For AlGa3O6 (Cm), the biaxial strain in the (001) plane is sought that yields a density of 5.42 g/cm³, with a tolerance of 0.02 g/cm³. Answers are obtained from PET-OMat-S calculations carried out with UPET 0.3.1. In the present work, only the settings -3, -1.5, 0, +1.5 and +3 % were accessible to calculation.

An initial calculation at 0 % yields 5.21 g/cm³. The value obtained so far is too low. Since stretching a crystal usually lowers its density, the next run used -3 %, which gave 5.43 g/cm³. With this result inside the tolerance, the search is complete after two runs in total.